Transverse strain of TaZn2 (Cmmm) as a function of strain along [001] under uniaxial stress

Calculations with PBEsol in VASP are used to find the strain along [001] under uniaxial stress at which the transverse strain of TaZn2 (Cmmm) comes to 0.3 %, allowing a deviation of 0.1 %. Only the settings -1.6, -0.8, +0.8 and +1.6 % are accessible to calculation.

The search begins at +1.6 %, where the value obtained is −0.5 %.

The value obtained so far is too low. Since a crystal that is stretched in one direction usually shrinks across it, the next run is made at −0.8 %, which gives 0.3 %. This value lies within the tolerance, so no further runs are needed.